To find a crystal among 14 crystals that contain zinc whose minimum direct gap is 2.1 eV, within 0.3 eV, we run GLLB-SC calculations in GPAW for one candidate at a time. All structures were first relaxed with PBE and then used as they were.

Below we list the mean atomic mass of all candidates, which is already known.

```
candidate      structure  mean atomic mass (u)
MgZnTe2             P3m1                 86.22
ZnCd2S3            I-4m2                 64.40
BaZnO2            P3_121                 58.68
Zn3CdHg2Se6           Cm                 98.63
ZnSe         zinc blende                 72.18
LiZnF3              Cmcm                 25.86
Zn5CdS6             P3m1                 52.64
Zn3SO2            Cmc2_1                 43.37
Zn2CdO3           Cmc2_1                 48.53
MgZnSe2             P3m1                 61.91
MgZn2SeS2          I-4m2                 49.69
MgZnO2             P-4m2                 30.42
MgZnF4           P-42_1m                 27.61
Zn2CdO3             Imm2                 48.53
```

The choice is guided by a trend seen in earlier results for crystals that contain zinc: a higher mean atomic mass mostly comes with a smaller minimum direct gap. Starting with Zn5CdS6, we obtain 2.8 eV. The result is too high. Following the rule of thumb, we pick BaZnO2, which has a higher mean atomic mass of 58.68 u, and obtain 4.6 eV. With BaZnO2 the result moved away from the target, so the mean atomic mass does not account for everything. Being above the target, this points to a higher mean atomic mass, so we try MgZnTe2 at 86.22 u. It yields 2.1 eV. This is the crystal that was sought, so the search ends here.